Finding the biaxial strain in the (0001) plane that gives BaSrTi2O6 (R3m) a chosen density

Using PET-OMat-S+D3(BJ) in UPET, we look for the biaxial strain in the (0001) plane at which BaSrTi2O6 (R3m) has a density of 5.53 g/cm³, give or take 0.02 g/cm³. The available settings are -2, -1, 0, +1 and +2 %. Calculations at any other setting cannot be requested.

At +2 %, the first calculation gives 5.32 g/cm³.

The next run uses 0 %. It was chosen because the value so far is too low and because stretching a crystal usually lowers its density. The result is 5.50 g/cm³.

We moved in the right direction but are not there yet. Going further, to -1 %, gives 5.59 g/cm³.

The workflow stops here and reports that no setting reaches the target. The target of 5.53 g/cm³ lies between the results of the adjacent settings -1 % and 0 %, and neither is within the tolerance. Of the two, 0 % is closer, giving 5.50 g/cm³. A linear estimate between them suggests about -0.3 %.

The table below lists every run described above, in the order in which it was made.

| strain (%) | density (g/cm³) |
|---|---|
| 2 | 5.32 |
| 0 | 5.50 |
| -1 | 5.59 |